### Finding a suitable density among crystals of space group I-42m that contain sulfur

We ask which of 11 crystals of space group I-42m that contain sulfur has a density of 5.566 g/cm³, within 0.080 g/cm³. The density is calculated with WC in SIESTA, one candidate at a time.

The known mean atomic mass of each candidate is shown below.

| candidate | mean atomic mass (u) |
|---|---|
| NaAg2SbS4 | 61.09 |
| MnCu2SnS4 | 53.62 |
| Cu2HgSnS4 | 71.83 |
| Cu2HgGeS4 | 66.07 |
| ZnAg2SnS4 | 66.01 |
| HfZnAu2S4 | 95.76 |
| ZnAu2SiS4 | 76.96 |
| ZnAu2SnS4 | 88.28 |
| NiCu2SnS4 | 54.09 |
| TiCu2HgS4 | 62.97 |
| ZnAu2GeS4 | 82.52 |

The choice of candidates is guided by earlier results for crystals of space group I-42m that contain sulfur, in which a higher mean atomic mass usually came with a higher density. A first calculation on ZnAu2GeS4 yields 6.449 g/cm³. Since the value is too high, we move to a crystal with a lower mean atomic mass, namely Cu2HgSnS4 at 71.83 u. Its result is 5.616 g/cm³. Since this result falls within the tolerance, this is the crystal that was sought, found after two runs.